Among 13 crystals that contain gallium, we seek a crystal whose minimum direct gap equals 4.1 eV to within 0.2 eV. Candidates are calculated one after the other with PBE, using SIESTA. Structural relaxation preceded the calculations and was carried out with PBEsol.

The mean atomic mass of each candidate is already known and is listed in the following table.

\begin{tabular}{lrr}
\hline
candidate & structure & mean atomic mass (u) \\
\hline
GaInP2 & Cm & 62 \\
YGaInN3 & C2/m & 53 \\
Sc6GaN7 & C2/m & 31 \\
AlGa4As4P & Cm & 64 \\
Sr3TaGa3Si2O14 & P321 & 41 \\
AlGaSbP & R3m & 62 \\
Sc3Ga2N5 & I4/mmm & 34 \\
Li2AlGaO4 & Pc & 22 \\
GaAlP2 & P3m1 & 40 \\
GaInN2 & R3m & 53 \\
Sc2GaBN4 & Pm & 28 \\
GaIn3P4 & Cm & 67 \\
Ga3SbAs2 & Imm2 & 80 \\
\hline
\end{tabular}

The selection relies on a trend found earlier for crystals that contain gallium: a higher mean atomic mass mostly accompanies a smaller minimum direct gap. The search begins with GaInN2. Its minimum direct gap is 0.3 eV. The result falls short of the target. The next candidate is therefore Li2AlGaO4, whose mean atomic mass is lower at 22 u. Its result is 4.2 eV. The search ends with Li2AlGaO4, which gives 4.2 eV and thus meets the target of 4.1 eV.